Which of 12 crystals of space group P-43m that contain carbon has a shear modulus of 147.97 GPa, within 10.00 GPa? I calculated the shear modulus with PET-OMAD-S in UPET, one candidate at a time.

The following table shows, for every candidate, the volume per atom known from earlier calculations.

```
candidate,volume per atom (Å³)
Ge7C,19.6
SiSn3C4,14.3
SiC7,6.8
Si3SnC4,11.6
Li4AlGa3C4,10.0
Ge5C3,14.3
Ge3C5,10.1
Si4Ge3C,17.9
GeC7,7.1
ZrSn3C4,16.1
SnC7,8.0
SiGe3C4,11.5
```

For crystals of space group P-43m that contain carbon, earlier results indicate that a larger volume per atom mostly goes with a smaller value of shear modulus, and I chose the candidates with this in mind. For the first candidate, Ge3C5, the shear modulus is 186.31 GPa. Since the result is too high, the next candidate has a larger volume per atom. I chose SiGe3C4 (11.5 Å³), which gives 150.03 GPa. This crystal meets the target of 147.97 GPa, and I ended the search here.